The aim is to find the biaxial strain in the (001) plane at which ZrHfNb2O8 (Pmm2) has a mean nearest-neighbour distance of 2.043 Å, within 0.001 Å. The mean nearest-neighbour distance is calculated with PET-MAD-S 1.6 in UPET. Only the settings -1, -0.5, 0, +0.5 and +1 % are accessible to the calculations.

The search starts at 0 %, which gives 2.053 Å. So far the result is too high. It is known that stretching a crystal usually moves its atoms apart. The next setting is therefore -0.5 %, and it yields 2.048 Å. The last two runs define a straight line that meets the target at about -1.00 %. At -1 %, the nearest setting available, the result is 2.043 Å. That lies within the tolerance, so no further run is needed. Total: three runs.